Determination of the pressure that sets the band gap of CdF2 (fluorite)

Target: a band gap of 5.71 eV for CdF2 (fluorite), within 0.02 eV. Parameter: pressure. Method: G0W0@PBE in VASP. All calculations used geometries relaxed beforehand with r2SCAN. Runs are limited to 0, 4, 8 and 12 GPa.

A first calculation at 0 GPa yields 5.40 eV. Because the first run was made at an end setting and gave a value below the target, the search can continue on one side only. The next run uses 8 GPa and gives 5.71 eV. This meets the target of 5.71 eV within the tolerance, and the search stops here.